For NbMoS4 (single layer), the biaxial strain in its plane is sought that gives a work function of 6.078 eV to within 0.005 eV. Each setting is evaluated with PBEsol in VASP. Because the runs were restricted to 0, +1, +2 and +4 %, intermediate settings are not considered here.

The search begins at 0 %, where the result is 6.039 eV. Because the opening run at the extreme end of the range already produced a value below the target, the search could move in one direction only. At +2 % the result was 6.094 eV. Drawing a straight line through the two most recent results puts the target near +1.4 %. The closest setting that can be used, +1 %, yields 6.067 eV. The target 6.078 eV falls between the results for +1 % and +2 %, which are adjacent settings. Both miss the tolerance. Closest: +1 %, at 6.067 eV. A straight line between the two results crosses the target near +1.4 %.